I want to find the share of O replaced by P at which Al2Ga2SnO8 (C2/m) has a lattice parameter c of 9.615 Å, to within 0.001 Å. The runs use MACE-MPA-0 in MACE. Runs are possible only at the following settings: 0, 4.17, 6.25 and 12.5 %.

I start at 0 %, which gives 9.612 Å. The value from the first run, taken at an end of the range, was too low. The settings left to try all lie on the same side of it. Of these, 4.17 % is next, with a result of 9.615 Å. The result is within the tolerance, so no further runs are needed. The search took two runs in total.